# Mean nearest-neighbour distance among crystals that contain arsenic

Problem: which of 13 crystals that contain arsenic has a mean nearest-neighbour distance of 2.50 Å, to within 0.01 Å? We calculate the mean nearest-neighbour distance with PET-OMat-S in UPET 0.3.1, one candidate at a time.

For each candidate we already have the mean atomic mass, which is shown here.

```
candidate        structure  mean atomic mass (u)
Al3SbAsP            C222_1                    51
GaIn3Bi3As            Pmm2                   140
Al3Ga3As4P2           P3m1                    54
ZrCoAs        half-Heusler                    75
Ga2InSb2As            P3m1                    95
In5As4P                I-4                    90
Ba2Al4AsP3            P2_1                    55
Al5GaSb2As3P            Pm                    59
Mg2HgAs2              P3m1                    80
AlGa3SbAsP2           Aem2                    62
Li6AsN               P-6m2                    16
In5As4P              I-4m2                    90
CaBe2As2             P-3m1                    42
```

Earlier results for crystals that contain arsenic show that those with a higher mean atomic mass mostly have a larger mean nearest-neighbour distance. We use this to decide which candidate to try next.

1. For CaBe2As2, the first crystal we calculate, the mean nearest-neighbour distance is 2.46 Å.
2. The result is below target, so Al3SbAsP, with a higher mean atomic mass of 51 u, is next. It gives 2.47 Å.
3. Drawing a straight line through the last two results, we expect the target at a mean atomic mass of roughly 78 u. We take Mg2HgAs2 (80 u) and obtain 2.75 Å.
4. Fitting a straight line to the last two results points to a mean atomic mass of about 54 u. The nearest candidate left is Al3Ga3As4P2 with 54 u, and we find 2.44 Å.
5. A straight line through the last two results puts the target at a mean atomic mass of about 59 u. Of the crystals left, Al5GaSb2As3P comes nearest (59 u), and it gives 2.50 Å.

So this is the crystal we were looking for.